Among 10 crystals of two elements, one with a band gap of 3.098 eV, within 0.100 eV, was sought. Each candidate was calculated in turn with HSEsol in VASP 6.6.1. The structures used here came from an earlier relaxation with PBE. The table below lists the known mean atomic mass of each candidate.

| candidate | mean atomic mass (u) |
|---|---|
| Si5Ge3 (Pm) | 44.79 |
| Al2O3 (C2/m) | 20.39 |
| InBi (zinc blende) | 161.90 |
| SnO2 (P4_2/nmc) | 50.24 |
| FeS2 (Pa-3) | 39.99 |
| Sn3As4 (Fd-3m) | 93.69 |
| GeO2 (P4_2/mnm) | 34.88 |
| TaN (rock salt) | 97.48 |
| AlH3 (R-3c) | 7.50 |
| CuBr (wurtzite) | 71.72 |

The candidates were ordered using earlier results for crystals of two elements: in those, a higher mean atomic mass mostly meant a smaller band gap.

The search began with InBi, which gave 0.000 eV. This was too low, so a crystal with a lower mean atomic mass came next: Sn3As4, whose mean atomic mass was 93.69 u. It gave 0.000 eV. Since the value fell short of the target, AlH3, with its lower mean atomic mass of 7.50 u, was taken next, giving 3.059 eV. This was the crystal that was sought, and the search stopped after three runs.